Selecting from crystals that contain tellurium by mean nearest-neighbour distance

The question is this. Which of 15 crystals that contain tellurium has a mean nearest-neighbour distance of 2.58 Å, within 0.01 Å? The mean nearest-neighbour distance is calculated for one candidate at a time, with PBE+D3(BJ) in VASP. The table gives the mean atomic mass of each candidate. These values are known in advance.

| candidate | structure | mean atomic mass (u) |
|---|---|---|
| Ti2Te3Se | P3m1 | 92.9 |
| VReTe2S2 | Pm | 92.7 |
| Sc2Sb2Te3Se3 | R3m | 95.3 |
| HfTaVTe6 | P3m1 | 130.7 |
| Hg2TeSe | R3m | 151.9 |
| NbTeS | P3m1 | 84.2 |
| Re4TeSe5S2 | P3m1 | 111.0 |
| Ga2SiTe | P3m1 | 73.8 |
| NbW3Te4S4 | R3m | 106.9 |
| TaWTe2Se2 | P3m1 | 129.7 |
| Fe4Te3S | Amm2 | 79.8 |
| In2Sb2Te5Se | R3m | 119.0 |
| ZrHf2TeSeS4 | Cm | 87.0 |
| Hg5Te3Se2 | R3m | 154.4 |
| In6Te2Se3S | Cm | 101.1 |

For crystals that contain tellurium, earlier results indicate that the mean atomic mass and the mean nearest-neighbour distance tend to rise together. This informs which candidate to try. The search starts with Sc2Sb2Te3Se3, which gives 2.83 Å. Too high. We move to a lower mean atomic mass and select Ga2SiTe, with 73.8 u. There the value is 2.48 Å. On a linear estimate, the target corresponds to a mean atomic mass of about 79.9 u. The nearest remaining candidate is Fe4Te3S, with a mean atomic mass of 79.8 u. It yields 2.39 Å. The result for Fe4Te3S moved away from the target, against the rule of thumb. The mean atomic mass is not all that counts. The search continues. Since the value falls short of the target, the next candidate has a higher mean atomic mass. This is Ti2Te3Se (92.9 u), which yields 2.70 Å. The last two results define a straight line. It reaches the target at a mean atomic mass of about 87.8 u. Among those left, ZrHf2TeSeS4 is closest, at 87.0 u, and gives 2.58 Å. This crystal meets the requirement, and the search ends.